# Which biaxial strain in the (0001) plane gives VMoN2 (P-3m1) the wanted volume per atom

I want to know at which biaxial strain in the (0001) plane the volume per atom of VMoN2 (P-3m1) reaches 9.36 Å³, within 0.03 Å³. I answer this with MACE-MPA-0 calculations in MACE 0.3.16. The available runs cover -2.4, -1.2, 0, +1.2 and +2.4 % and nothing in between.

The first run, at 0 %, gives 9.53 Å³. At this point the value was too high, and it is known that stretching a crystal usually gives it more volume. Following that, I tried -2.4 %, which gave 9.22 Å³. The linear estimate from the last two points is -1.3 %. I take -1.2 % as the nearest available setting. It gives 9.37 Å³. This result meets the target within the tolerance, and three runs were enough.

All runs described above are listed below in the order I made them.

| strain (%) | volume per atom (Å³) |
|---|---|
| 0 | 9.53 |
| -2.4 | 9.22 |
| -1.2 | 9.37 |